LDA calculations in CP2K, done one candidate at a time, are used to find which of 8 crystals with the cubic perovskite structure has a shear modulus within 1 GPa of 72 GPa.

The volume per atom of each candidate is known from earlier calculations and is listed in the table below.

```
candidate	volume per atom (Å³)
TlBiO3	15.215
YTiO3	11.012
KBiO3	14.835
AlGaO3	9.282
RbCdBr3	31.523
RbBiO3	15.314
CsBiO3	16.282
PbTiO3	11.714
```

The choice is guided by earlier results for crystals with the cubic perovskite structure, in which a larger volume per atom mostly goes with a lower shear modulus.

We start with TlBiO3, which gives 60 GPa.

Since the result is below the target, the next candidate should have a smaller volume per atom. We choose PbTiO3 (11.714 Å³), which gives 106 GPa.

We next take KBiO3, whose volume per atom of 14.835 Å³ is closest to the linear estimate of 14.302 Å³ from the last two results. It gives 72 GPa.

The target is met by KBiO3, at 72 GPa.